Target: electron affinity of CdH2O2 (single layer) equal to 2.14 eV, within 0.01 eV. The biaxial strain in its plane needed is found from PBEsol+SOC calculations in GPAW 26.7.0. The crystal structures had been relaxed beforehand with PBEsol. No settings other than -2, -1, 0, +1 and +2 % can be run.

The first run is made at -1 %. Result: 2.06 eV. Result too low. A second setting, -2 %, is tested to fix the direction. It gives 2.02 eV. By a straight line through the two latest results, the target lies at about +1.0 %. The run at +1 %, nearest to it, gives 2.14 eV. This meets the target of 2.14 eV within the tolerance. No further runs were made.